The aim was to find which of 12 sheets that contain vanadium had a maximum atomic spin moment of 1.395 μB, within 0.030 μB. The maximum atomic spin moment was calculated for one candidate at a time with PBE in SIESTA.

The density of states near the Fermi level of each candidate was known from earlier calculations and is listed below.

```
candidate	DOS within 0.2 eV of the Fermi level (states/eV per atom)
HfVTe2Se2	0.5
VPtSe2S2	0.4
VSnSe3S	0.5
HfVSe4	0.5
VWTeSe3	0.4
HfVTe4	0.6
HfVSe2S2	0.5
ZrHfVSe6	0.5
NbVS4	0.4
VSn3S8	0.3
VMoSe4	0.4
HfVS4	0.5
```

Candidates were chosen using a trend seen in earlier results for sheets that contain vanadium, where a higher density of states near the Fermi level mostly came with a larger maximum atomic spin moment. The search started from ZrHfVSe6, which gave 1.430 μB. This was too high, so a crystal with a lower density of states near the Fermi level came next: VPtSe2S2, with a density of states near the Fermi level of 0.4 states/eV per atom. It gave 1.405 μB. The search ended here, since this crystal was the one being looked for.